**Searching crystals that contain manganese for a crystal with a given mean nearest-neighbour distance**

One candidate at a time, r2SCAN calculations in the unnamed code give the mean nearest-neighbour distance of 9 crystals that contain manganese, until one reaches 1.91 Å within 0.03 Å.

The known mean atomic mass of the candidates is as follows.

| candidate | structure | mean atomic mass (u) |
|---|---|---|
| SrMnPF | P4/nmm | 48.13 |
| NaMnPO4 | Pnma | 24.70 |
| Zr3Mn3Ir3Si2Ge | Imm2 | 95.33 |
| ZrMnF6 | Fm-3m | 32.52 |
| TiMnRhGe | F-43m | 69.59 |
| MnO2 | P4_2nm | 28.98 |
| SrMnF6 | R-3m | 32.07 |
| MnWO4 | P2/c | 50.46 |
| MnFe7 | Fm-3m | 55.73 |

The choice of candidate follows a trend from earlier results for crystals that contain manganese: where the mean atomic mass is higher, the mean nearest-neighbour distance is mostly larger as well.

The first candidate is SrMnPF, with a mean nearest-neighbour distance of 2.45 Å.

To lower the result, the search moves to a lower mean atomic mass, choosing NaMnPO4 (24.70 u). Its result is 1.74 Å.

A straight line through the last two results puts the target at a mean atomic mass of about 30.31 u. Of the remaining candidates, MnO2 comes nearest, at 28.98 u, and gives 1.86 Å.

Linear estimate from the last two results: a mean atomic mass of about 30.76 u. Nearest candidate left: SrMnF6, with 32.07 u, giving 1.91 Å.

The result is close enough to the target, and the search stops at this crystal.